# Locating a wanted formation energy among crystals that contain germanium

This entry searches 13 crystals that contain germanium for a formation energy of −2.2088 eV/atom within 0.1000 eV/atom, calculating one candidate at a time by PBE in the unnamed plane-wave code. The volume per atom of each candidate is known from earlier calculations and is listed below.

```
candidate,structure,volume per atom (Å³)
Pd2Pt2SiGe,P-6m2,15.034
PdIr3Si2Ge2,Pm,15.392
HfGe2Sn,R3m,29.500
GeSnTe2,C2/m,30.170
Sc2Ge3Te3Se3,C2/m,26.249
VGaGe2,P6_3mc,18.567
W2MoSi4Ge2,Imm2,14.223
SiGeO4,P2_1,15.465
Hf3Ge2SnC2,P3m1,20.261
SiGe11,Cm,23.567
MgGeN2,P3m1,12.328
Ti2GeO4,spinel,12.205
ZnGeAsP,I2_12_12_1,21.915
```

I choose candidates with the help of earlier results for crystals that contain germanium: in these, the volume per atom and the formation energy mostly rise together, so a larger volume per atom points to a higher formation energy. A first calculation, for GeSnTe2, gives a formation energy of −0.1642 eV/atom. The value exceeds the target. Next comes W2MoSi4Ge2, with a smaller volume per atom of 14.223 Å³, and it gives −0.2407 eV/atom. Since the result lies above the target, I choose a candidate with a smaller volume per atom. It is Ti2GeO4 (12.205 Å³), and the result is −2.2035 eV/atom. This is the crystal I was looking for.